Tuning the band gap of BN (wurtzite) by biaxial strain in the (0001) plane

Which biaxial strain in the (0001) plane gives BN (wurtzite) a band gap of 6.42 eV, within 0.03 eV? This is determined with G0W0@PBE in VASP. Geometries come from a prior relaxation with PBEsol. Calculations can be run at -3, -1.5, 0, +1.5 and +3 % only.

A first run at 0 % yields 6.72 eV.

The result lies above the target, and a single run gives no direction. The run at -3 % gives 6.41 eV. This meets the target within the tolerance. The search ends after two runs.